Screening crystals of space group I4/mmm by their density of states near the Fermi level

Which of these 13 crystals of space group I4/mmm has a density of states near the Fermi level of 0.634 states/eV per atom, within 0.020 states/eV per atom? The density of states near the Fermi level is calculated for one candidate at a time with r2SCAN in the unnamed plane-wave code. We have the mean nearest-neighbour distance for all candidates from earlier calculations. They are listed here.

```
candidate     mean nearest-neighbour distance (Å)
NbAu2                                       2.837
Zr3In                                       3.090
Ta3NbC4                                     2.227
LaO2                                        2.144
NbW2                                        2.758
Ba2Fe2Se2OF2                                2.466
ThNi2Ge2                                    2.532
CuAg3                                       2.821
Zn2Ni5Cu                                    2.493
Zr2HfCN2                                    2.289
LiAu2P2                                     2.520
HfNi2Si2                                    2.371
Li2PdH2                                     1.789
```

Among crystals of space group I4/mmm, a larger mean nearest-neighbour distance has mostly gone with a higher density of states near the Fermi level in earlier results. That guides the choice here.

First up is Ba2Fe2Se2OF2, with a density of states near the Fermi level of 0.235 states/eV per atom.

That is too low, so next is a crystal with a larger mean nearest-neighbour distance. This is Zr3In, at 3.090 Å, and it gives 0.841 states/eV per atom.

Drawing a straight line through the last two results, the target should lie near a mean nearest-neighbour distance of 2.877 Å. The closest remaining candidate is NbAu2 (2.837 Å), which gave 0.640 states/eV per atom.

NbAu2 meets the target with 0.640 states/eV per atom, after three runs.